Here the question is which of 8 crystals of space group Pm reaches a density of 5.97 g/cm³, within 0.20 g/cm³. We answer it by calculating one candidate after another with MACE-MPA-0 in MACE 0.3.16.

The table below lists the mean atomic mass of each candidate, which is already known.

| candidate | mean atomic mass (u) |
|---|---|
| TaSbSe5 | 99.65 |
| TiNi3Si3Ge | 47.60 |
| NbCo3Ir3Mo | 117.79 |
| TaNb3P4 | 72.95 |
| NaLiMn2S4 | 33.51 |
| Ti2WMoC2N2 | 53.45 |
| Mn3Ni3Sn2 | 72.29 |
| Zn3CdSn2O8 | 48.14 |

The search draws on a trend among crystals of space group Pm: in earlier results, those with a higher mean atomic mass mostly show a higher density.

First in line is Ti2WMoC2N2, with a calculated density of 8.75 g/cm³. Too high, so we pick a crystal with a lower mean atomic mass. The choice is NaLiMn2S4, at 33.51 u, which gives 2.54 g/cm³. The linear estimate from the two latest results points to a mean atomic mass near 44.52 u. The closest remaining candidate is TiNi3Si3Ge, at 47.60 u, which yields 5.92 g/cm³. This matches the target of 5.97 g/cm³, and the search stops after three runs.